Finding a target mean nearest-neighbour distance among crystals of four elements

We search among 11 crystals of four elements for one whose mean nearest-neighbour distance equals 1.97 Å to within 0.02 Å. Each candidate is calculated in turn, using MACE-MPA-0 in MACE. The following table gives the known mean atomic mass of each candidate.

```
candidate	structure	mean atomic mass (u)
ScAl2GaO6	I-42m	26.5
BaCdSO	Cmcm	74.4
TiMo3CN3	P3m1	48.7
Al3In3WO12	R3	42.2
Si3GeSnC3	Pmm2	39.0
GaCd2AgO4	Aem2	58.3
CaLa2TiO6	P2_1/c	46.2
NaLa2TaO6	P2_1/c	57.8
GaInCu2O4	C2/m	47.0
Zr2HfGeO8	I-42m	46.8
Ti3Ir3Si2Ge	P-62m	94.3
```

The choice of candidates is guided by what earlier results show for crystals of four elements, namely that those with a higher mean atomic mass mostly have a larger mean nearest-neighbour distance.

We start with GaCd2AgO4, for which the calculation gives 2.02 Å. Because the last value is too high, the next candidate should have a lower mean atomic mass. TiMo3CN3, at 48.7 u, is chosen and yields 2.15 Å. TiMo3CN3 brings the value further from the target, contrary to the guide. The mean atomic mass is therefore not all that counts, and the search continues. Being above the target, the result points toward a lower mean atomic mass, so we calculate ScAl2GaO6 (26.5 u) and find 1.91 Å. A linear estimate from the last two results places the target at a mean atomic mass of roughly 32.1 u. Among those left, Si3GeSnC3, with 39.0 u, is nearest, and its result is 1.98 Å. This crystal is therefore the one the search was looking for.